The question is at which pressure the c-axis product of resistivity and mean free path of VB2 (P6/mmm) reaches 6.074 ×10⁻¹⁶ Ω m², within 0.005 ×10⁻¹⁶ Ω m². This can be answered with calculations using r2SCAN in the unnamed plane-wave code. Only the following settings can be run: 0, 5, 10 and 15 GPa.

The first run, at 15 GPa, gives 6.034 ×10⁻¹⁶ Ω m².

At an end of the range, the first value was too low. There is nothing further out to try, so the search steps inward to 5 GPa, where the value is 6.114 ×10⁻¹⁶ Ω m².

A linear estimate based on the last two runs suggests 10.0 GPa. The closest setting is 10 GPa, and the calculation there gives 6.075 ×10⁻¹⁶ Ω m².

That falls within the tolerance around the target, which ends the search.